We ask at which biaxial strain in its plane the maximum zone-centre phonon frequency without LO shift of WMoS4 (single layer) reaches 417.07 cm⁻¹, within 0.90 cm⁻¹, and answer with PET-MAD-S 1.6+D3(BJ) calculations in UPET. The answer has to come from a fixed set of settings, because runs are possible only at 0, +1.5, +3 and +6 %.

The first run, at 0 %, gives 422.88 cm⁻¹. Our first choice is the setting at one end of the range, and the result is too high. Only one side is left to search. We continue with +3 %, which gives 411.18 cm⁻¹. A straight line through the last two runs reaches the target at about +1.5 %. The nearest available setting is +1.5 %, which gives 416.60 cm⁻¹. The result matches 417.07 cm⁻¹ within the tolerance, which ends the search.

The following table gathers each of these runs in the sequence we performed them.

| strain (%) | max. phonon at Γ, no LO shift (cm⁻¹) |
|---|---|
| 0 | 422.88 |
| 3 | 411.18 |
| 1.5 | 416.60 |